### Which of the films that contain selenium has the electron affinity we want?

Which of 11 films that contain selenium has an electron affinity of 5.0 eV, within 0.1 eV? Calculations with PBEsol in GPAW 26.7.0, one candidate at a time, can find out.

The table below lists the band gap of each candidate, taken from earlier calculations.

| candidate | crystal structure | film | band gap (eV) |
|---|---|---|---|
| Sb4Te3Se3(110) | P-1 | 7.0 Å | 0.66 |
| Pb4Se3S(110) | P4/mmm | 6.0 Å | 1.20 |
| Cd3TeSeS(11-20) | P3m1 | 8.7 Å | 1.38 |
| MgZnSeS(11-20) | P3m1 | 6.0 Å | 2.71 |
| HgSe(10-10) | P3_121 | 13.5 Å | 0.90 |
| Bi2Se2O(100) | P4/nmm | 4.0 Å | 1.05 |
| Zn3BeSeS3(11-20) | P3m1 | 9.4 Å | 2.49 |
| ZnSe2(110) | Pa-3 | 4.4 Å | 0.98 |
| ZnSe(11-20) | wurtzite | 7.9 Å | 2.17 |
| ZnCdSeS(11-20) | R3m | 12.0 Å | 1.43 |
| Zn2SeO(110) | – | 8 Å, O at the surface | 0.51 |

Earlier results for films that contain selenium show that those with a larger band gap mostly have a smaller electron affinity, which helps guide the choice.

The first candidate is Pb4Se3S(110), and its electron affinity comes out as 3.2 eV. Since the value is below the target, Zn2SeO(110) follows, its band gap of 0.51 eV being smaller. It returns 5.0 eV. This is the crystal the search was looking for, found after two runs.